Step by step: screening crystals of two elements for their refractive index

Which of 10 crystals of two elements has a refractive index of 1.914, within 0.030? We calculate the refractive index with PBEsol in VASP, one candidate at a time.

The following table collects the band gap of each candidate from earlier calculations.

| candidate | structure | band gap (eV) |
|---|---|---|
| SrO | rock salt | 3.152 |
| TiO2 | P6_422 | 3.389 |
| CO2 | P6_222 | 6.171 |
| CaC2 | C2/c | 1.714 |
| GeO2 | R32 | 3.336 |
| CaS | rock salt | 2.160 |
| La2O3 | P6/mmm | 1.385 |
| SiSe2 | P3_121 | 1.423 |
| CsCl | rock salt | 4.878 |
| LiCl | CsCl type | 4.438 |

When we look at earlier results for crystals of two elements, a larger band gap tends to go with a lower refractive index. That gives us a sensible way to choose.

Our first calculation is for LiCl, with a result of 1.795. Since the value falls short, we look for a smaller band gap. TiO2 has 3.389 eV, and its result is 1.914. This lies within the tolerance, so the search ends with this crystal.